For Bi2Sb2Te3Se3 (Cm), the biaxial strain in the (001) plane is to be found at which the mean nearest-neighbour distance comes to 2.9261 Å ± 0.0010 Å. Each setting is calculated with PBE+D3(BJ) in VASP. Within this protocol, a run can be made at each of -3, -1.5, 0, +1.5 and +3 %, and at no setting outside this list.

We begin at 0 %, which yields 2.9159 Å. The value so far is too low. Since stretching a crystal usually moves its atoms apart, the next run moves to +1.5 %, which gives 2.9211 Å. The last two runs, joined by a straight line, point to roughly +2.9 %. The closest setting that can be used is +3 %, and it yields 2.9258 Å. This value satisfies the tolerance, so the protocol stops at this point.